The aim is to find which of 16 crystals of space group P3m1 that contain iodine has a density of 3.12 g/cm³, within 0.20 g/cm³. The density is calculated with PBEsol in VASP, one candidate at a time.

The mean atomic mass is already known for each candidate and is listed in the following table.

| candidate | mean atomic mass (u) |
|---|---|
| KAu3IN | 128.49 |
| AlTlPt4P3I3 | 123.78 |
| Rb2Au6P2IBr | 135.13 |
| MgZnBiI | 106.39 |
| Au2ICl | 139.07 |
| Zn2PI | 72.16 |
| Ca2PI | 59.51 |
| MnCd3As2I2 | 99.48 |
| LuCuSbI | 121.79 |
| Ca2SbI | 82.20 |
| MgZnAsI | 72.88 |
| Ca2BiI | 104.01 |
| Cd2PI | 95.67 |
| LuCuAsI | 110.08 |
| Ag2ICl | 94.52 |
| Ca2AsI | 70.49 |

The search is guided by a trend seen in earlier results for crystals of space group P3m1 that contain iodine, where a higher mean atomic mass mostly comes with a higher density.

1. The first candidate is Au2ICl, and its density comes out as 8.00 g/cm³.
2. To bring the value down toward the target, we move to a lower mean atomic mass with MgZnAsI, whose mean atomic mass is 72.88 u. Its result is 4.12 g/cm³.
3. The result lies above the target, so the next choice is Ca2AsI, with a lower mean atomic mass of 70.49 u. This gives 3.51 g/cm³.
4. The value is above the target. The next candidate therefore has a lower mean atomic mass: Ca2PI, at 59.51 u, gives 3.11 g/cm³.

This crystal is therefore the one that was looked for, and the search ends here.